At which pressure does PdAsSe (Immm) attain a lattice parameter c of 10.37 Å, to within 0.03 Å? This was determined from PBE+D3(BJ) calculations performed with VASP 6.6.1. Calculations are available only at the following settings: 0, 5, 10 and 20 GPa.

The first run, at 0 GPa, gives 10.69 Å. It is known that pressure usually shortens the lattice parameters. As the value so far was too high, the search moved to 5 GPa, where the result was 10.54 Å.

A straight line through the last two runs reaches the target at about 10.7 GPa. The nearest available setting, 10 GPa, gives 10.37 Å. With the target of 10.37 Å reproduced within the tolerance, the search is complete.